### The mean nearest-neighbour distance of In2TeC (R3m) as a function of biaxial strain in the (0001) plane

Using PET-MAD-S 1.6 in UPET 0.3.1, we search for the biaxial strain in the (0001) plane at which In2TeC (R3m) has a mean nearest-neighbour distance of 2.383 Å, to within 0.001 Å. Calculations are available only at -2, -1, 0, +1 and +2 %.

The calculation at 0 %, the starting point, gives 2.370 Å. The value so far is too low. Since stretching a crystal usually moves its atoms apart, the next run used +1 %, which gave 2.376 Å. A straight line through the two most recent points meets the target near +2.2 %. The run at +2 %, the nearest possible setting, yields 2.383 Å. The target of 2.383 Å is thus met within the tolerance, and the search stops here.